Which of 14 crystals that contain phosphorus has an isotopically pure lattice thermal conductivity at 300 K of 119.0 W/(m K), within 7.0 W/(m K)? We calculated the isotopically pure lattice thermal conductivity at 300 K for one candidate at a time with PBEsol in Quantum ESPRESSO. Previous calculations provide the Debye temperature for every candidate, listed below.

```
candidate	elastic Debye temperature (K)
BP (wurtzite)	1066
LiMgP (half-Heusler)	594
LiZnP (half-Heusler)	510
Li3P (P6_3/mmc)	656
Al2SbP (P-4m2)	366
Al2AsP (P-4m2)	444
B4P3N (P-43m)	1167
AlB2AsP2 (I-4m2)	679
BPS4 (I-4)	414
AlBP2 (P3m1)	688
B2PN (Pmc2_1)	1311
GaBPN (P3m1)	750
Ca2PBr (R-3m)	311
Al3P2N (Cmc2_1)	605
```

Going by earlier results for crystals that contain phosphorus, candidates with a higher Debye temperature should mostly have a higher isotopically pure lattice thermal conductivity at 300 K, so the choice is made on that basis. First up is GaBPN: its isotopically pure lattice thermal conductivity at 300 K comes out at 150.4 W/(m K). Too high. A lower Debye temperature should help, so AlB2AsP2 (679 K) comes next, giving 115.6 W/(m K). So this is the one, and the search is complete after two runs.